Goal: find the pressure at which the minimum direct gap of Tl3AsS3 (R3m) is 0.469 eV, give or take 0.010 eV. The calculations are done with PBEsol in VASP. The available settings are 0, 0.5, 1 and 1.5 GPa, and no others can be run.

Starting at 1 GPa, we get 0.544 eV. The value is too high, but one run does not show the direction. We try 0 GPa next and get 0.717 eV.

From a straight line through the last two points, the target should be at roughly 1.43 GPa. At 1.5 GPa, the nearest setting, we get 0.472 eV. With that, the result is inside the tolerance and no further runs are needed.